**Finding the biaxial strain in the (100) plane at which Si9Ge3N16 (P1) reaches a target volume per atom**

Calculations with PBE in GPAW are used to find the biaxial strain in the (100) plane at which the volume per atom of Si9Ge3N16 (P1) equals 11.21 Å³ to within 0.01 Å³. Only the settings -1.5, -1, -0.5 and 0 % were available for the runs.

With -1 % as the first setting, the result is 11.13 Å³. It is known that stretching a crystal usually gives it more volume. With the present value too low, the next run therefore uses -0.5 %, which yields 11.21 Å³. Here the tolerance is met, and the search stops after two runs in total.